Among 11 crystals of the NiAs type, the crystal with a bulk modulus of 168.9 GPa, within 5.0 GPa, was searched for by calculating candidates individually with PET-MAD-S 1.6 in UPET.

Values of volume per atom for each candidate, taken from earlier calculations, are listed below.

\begin{tabular}{lr}
\hline
candidate & volume per atom (Å³) \\
\hline
SiGe & 17.74 \\
GeSn & 24.54 \\
AlAs & 18.22 \\
LuS & 19.89 \\
CdTe & 28.58 \\
NaBr & 27.06 \\
NbP & 15.94 \\
GaAs & 19.19 \\
InAs & 23.31 \\
MoN & 10.03 \\
InN & 12.94 \\
\hline
\end{tabular}

In previous work on crystals of the NiAs type, crystals with a larger volume per atom were found for the most part to have a lower bulk modulus. This observation informed the order in which candidates were examined.

The first candidate, CdTe, gave a bulk modulus of 50.3 GPa. The result lies below the target. The next candidate, LuS, has a smaller volume per atom (19.89 Å³) and gave 101.9 GPa. With the result below the target, the search moved to NbP, whose volume per atom is smaller at 15.94 Å³, and obtained 170.7 GPa. This crystal thus satisfies the target of 168.9 GPa and concludes the search.